Target: an effective electron mass of 1.7 mₑ, within 0.1 mₑ, among 11 crystals that contain platinum. Candidates are calculated sequentially with rSCAN in VASP 6.6.1.

The candidates and their band gap, as found in earlier calculations, are as follows.

<table>
<tr><th>candidate</th><th>band gap (eV)</th></tr>
<tr><td>Ti4PdPt3Si2Sn2 (Cmm2)</td><td>0.90</td></tr>
<tr><td>HfPtSi (half-Heusler)</td><td>1.45</td></tr>
<tr><td>CdPt3O6 (Cmmm)</td><td>0.38</td></tr>
<tr><td>PtS (P4_2/mmc)</td><td>0.71</td></tr>
<tr><td>HfPtGe (half-Heusler)</td><td>1.29</td></tr>
<tr><td>HgPt3O6 (Cmmm)</td><td>0.30</td></tr>
<tr><td>ZnPt3O6 (Cmmm)</td><td>0.49</td></tr>
<tr><td>Ti4PdPt3SiSn3 (R3m)</td><td>0.85</td></tr>
<tr><td>Ti4PdPt3Sn4 (P-43m)</td><td>0.83</td></tr>
<tr><td>Ti4PdPt3Si4 (P-43m)</td><td>1.02</td></tr>
<tr><td>Ti4PdPt3Si3Sn (R3m)</td><td>0.99</td></tr>
</table>

Earlier results for crystals that contain platinum show that those with a larger band gap mostly have a smaller effective electron mass, and this guides the choice of the next candidate.

1. For the first candidate, Ti4PdPt3Sn4, the result is 1.3 mₑ.
2. Since the value is too low, PtS is tried next because of its smaller band gap of 0.71 eV. Its result is 1.1 mₑ.
3. The result for PtS moved away from the target, contrary to the rule of thumb, so the band gap does not determine the outcome on its own. The search continues. Since the value is too low, ZnPt3O6 is tried next because of its smaller band gap of 0.49 eV. Its result is 1.7 mₑ.

This crystal meets the target of 1.7 mₑ, which concludes the search after three runs.